The task is to find the pressure that brings the volume per atom of SnC (P6_3mc) to 15.122 Å³, within 0.050 Å³. Each run is a calculation with CHGNet 0.3.0+D3(BJ) in the chgnet package. The choice of setting is limited. A run can be made at 0, 3, 6 and 12 GPa only.

The first run, at 0 GPa, gives 16.127 Å³. The current value is too high. We recall that pressure lowers the volume per atom. This points to 6 GPa as the next setting, and the calculation gives 15.469 Å³. The last two runs define a straight line. It meets the target at roughly 9.2 GPa. The closest setting available is 12 GPa, with a result of 15.112 Å³. This is within the tolerance. No further run is needed.